Locating the pressure at which CuRh2O4 (spinel) attains a given density

To establish the pressure that gives CuRh2O4 (spinel) a density of 7.325 g/cm³ (tolerance 0.020 g/cm³), a series of MACE-MPA-0 calculations was performed with MACE 0.3.16. Runs are available at 0, 3, 6 and 9 GPa and at no other settings.

The first run was performed at 0 GPa and gave 6.925 g/cm³. The next setting, 3 GPa, was selected on physical grounds: the value so far was too low, and pressure raises the density. This run gave 7.073 g/cm³. A straight line through the last two points reaches the target at about 8.1 GPa. The nearest available setting is 9 GPa, which gave 7.337 g/cm³. With this value inside the tolerance, the search was concluded.

A complete record of these runs, given in the order in which they were performed, appears in the table below.

| pressure (GPa) | density (g/cm³) |
|---|---|
| 0 | 6.925 |
| 3 | 7.073 |
| 9 | 7.337 |